# Pressure as a route to a target mean nearest-neighbour distance in Sr2RhO4 (I4/mmm)

The question here is the pressure at which Sr2RhO4 (I4/mmm) attains a mean nearest-neighbour distance of 2.115 Å, within 0.002 Å, and it is answered by calculations with PET-OMat-S in UPET 0.3.1. Runs could be performed at 0, 3, 6 and 9 GPa and at no other settings.

The first run, at 0 GPa, gives 2.131 Å.

Here the value was too high, and pressure usually brings the atoms closer together. The next setting chosen on that basis was 3 GPa, giving 2.114 Å. Since this is within the tolerance of the target value, the search was complete after two runs.